### Exercise: setting the volume per atom of HgS (zinc blende) by changing the share of Hg replaced by Be

At which share of Hg replaced by Be does the volume per atom of HgS (zinc blende) reach 16.94 Å³, within 0.60 Å³? We answer this with PBEsol calculations in GPAW 26.7.0. In this exercise, calculations are limited to 0, 25, 50, 75 and 100 %.

Our first run is at 0 %. The result is 25.60 Å³. With 50 %, the next run gives 19.21 Å³. This is the only direction left, because the first run used the last setting at one end of the range and its value was too high. A straight line through the last two runs reaches the target at about 68 %. The nearest available setting is 75 %, which gives 16.79 Å³. The result is within the tolerance, and the search is finished after three runs.